Screening crystals that contain niobium by longitudinal speed of sound

The search covers 8 crystals that contain niobium and looks for a longitudinal speed of sound of 8.6 km/s ± 0.2 km/s. Each candidate gets its own revPBE calculation in SIESTA 5.4.2. Each candidate already has a calculated volume per atom. The values are these:

\begin{tabular}{lrr}
\hline
candidate & structure & volume per atom (Å³) \\
\hline
NbW & Cmmm & 17.184 \\
TaNb & CsCl type & 18.469 \\
NbIr3 & Cu3Au type & 15.210 \\
TiNbC2 & P4/mmm & 10.916 \\
NbRh3 & Cu3Au type & 14.953 \\
NbSF2 & P4/mmm & 20.095 \\
NbC & rock salt & 11.395 \\
TaNb & Cmmm & 18.496 \\
\hline
\end{tabular}

For crystals that contain niobium, earlier results link a larger volume per atom to a lower longitudinal speed of sound in most cases. The search uses this to pick candidates.

For TiNbC2, the first candidate, the calculation gives 9.3 km/s. The value is too high. Next comes NbC, with a larger volume per atom of 11.395 Å³, and it gives 8.6 km/s. The value falls within the tolerance, which makes this the crystal the search looks for.